# Volume per atom of Na2NiO2 (Immm) as a function of biaxial strain in the (100) plane

For Na2NiO2 (Immm), the volume per atom is to be brought to 11.901 Å³ within 0.020 Å³ by choosing the biaxial strain in the (100) plane. Runs use r2SCAN in VASP. Calculations are limited to -1.5, -1, -0.5 and 0 %.

The search begins at 0 %, which gives 12.119 Å³. The value so far is too high. Since stretching a crystal usually gives it more volume, the next setting is −1 %, on the side this points to. It gives 11.911 Å³. The result is within the tolerance. The search is complete after two runs.